Tuning the mean nearest-neighbour distance of Ca3MgF8 (Cmmm) by biaxial strain in the (010) plane

At which biaxial strain in the (010) plane does the mean nearest-neighbour distance of Ca3MgF8 (Cmmm) come to 2.2260 Å, within 0.0020 Å? We answer this with PBEsol calculations in SIESTA. Runs are available at -3, -2, -1 and 0 % and at no other setting.

Our first run uses -3 % and returns 2.2136 Å.
With the value too low, the study turns to the side that the physics favours, because stretching a crystal usually moves its atoms apart. It runs -1 % and obtains 2.2358 Å.
The last two runs define a straight line that hits the target at about -1.9 %. We calculate at the nearest available setting, -2 %, which gives 2.2248 Å.
The run at -2 % gives 2.2248 Å, which meets the target of 2.2260 Å. The search takes three runs.